## Search over strain along [100] under uniaxial stress for a target minimum direct gap of BaCaTi2O6 (Imm2)

This section records a search for the strain along [100] under uniaxial stress at which the minimum direct gap of BaCaTi2O6 (Imm2) equals 2.40 eV to within 0.01 eV. All runs used PBE in CP2K 2026.2. Only the settings -3, -2, -1 and 0 % are open to calculation here.

I started at −3 %, which gives 2.33 eV. My first run used a setting at one end of the range, and its value came out too low. That leaves only the settings on one side, so I ran −2 % next. It gives 2.36 eV.

Drawing a straight line through the last two points puts the target at about −0.7 %. At −1 %, the closest available setting, the result is 2.40 eV. With this result the search is finished, after three runs in total.

The runs described above are listed below in chronological order.

| strain (%) | minimum direct gap (eV) |
|---|---|
| −3 | 2.33 |
| −2 | 2.36 |
| −1 | 2.40 |